Finding a crystal with a chosen lattice parameter a among crystals with the rock-salt structure

Among 11 crystals with the rock-salt structure, one with a lattice parameter a of 4.18 Å is sought. The tolerance is 0.08 Å. Calculations run one by one with the unnamed plane-wave code and revPBE+D4. Already known for all candidates is the mean atomic mass. It appears in the table.

| candidate | mean atomic mass (u) |
|---|---|
| YSb | 105.3 |
| CdO | 64.2 |
| HfC | 95.3 |
| TiC | 29.9 |
| CoO | 37.5 |
| MnSe | 67.0 |
| ZrC | 51.6 |
| HgS | 116.3 |
| KBr | 59.5 |
| MgO | 20.2 |
| FeO | 35.9 |

Among crystals with the rock-salt structure, a higher mean atomic mass mostly goes with a larger lattice parameter a. This rule comes from earlier results. It is used to pick the next candidate.

1. Candidate one is KBr. The calculated value is 6.72 Å.
2. The target is lower. Hence MgO is tried, whose mean atomic mass is lower at 20.2 u. Its value is 4.23 Å.

This result meets the target of 4.18 Å. The search ends with this crystal.